# Matching a wanted band gap among crystals that contain oxygen

Which of 10 crystals that contain oxygen has a band gap of 7.699 eV, within 0.200 eV? I calculated the band gap with HSEsol in VASP, one candidate at a time. The structures themselves come from an earlier relaxation with LDA.

The mean atomic mass is already known for all candidates, as listed here:

```json
[
  {"candidate": "GeO2 (P3_121)", "mean atomic mass (u)": 34.9},
  {"candidate": "La2ScAlO6 (R-3)", "mean atomic mass (u)": 44.6},
  {"candidate": "Sr2HfSnO6 (P4/mmm)", "mean atomic mass (u)": 56.8},
  {"candidate": "SiO2 (P2_13)", "mean atomic mass (u)": 20.0},
  {"candidate": "HfO2 (rutile)", "mean atomic mass (u)": 70.2},
  {"candidate": "Mg2CdO3 (P-3m1)", "mean atomic mass (u)": 34.8},
  {"candidate": "SnO2 (P3_121)", "mean atomic mass (u)": 50.2},
  {"candidate": "SnO2 (P2_13)", "mean atomic mass (u)": 50.2},
  {"candidate": "SiO2 (P3_121)", "mean atomic mass (u)": 20.0},
  {"candidate": "Zr2SiGeO8 (I-4)", "mean atomic mass (u)": 34.3}
]
```

For crystals that contain oxygen, earlier results show a clear tendency: a higher mean atomic mass mostly comes with a smaller band gap. I let this guide the choice.

First up is Sr2HfSnO6, with a band gap of 5.569 eV.

The value is too low, so the next candidate has a lower mean atomic mass: Mg2CdO3, at 34.8 u, giving 3.758 eV.

That step with Mg2CdO3 took me further from the target, which shows that the mean atomic mass is not everything. The search goes on. Since the value is too low, I chose SiO2 (P2_13), with a mean atomic mass of 20.0 u, which is lower. The result is 7.614 eV.

That meets the target of 7.699 eV, so this crystal is the one.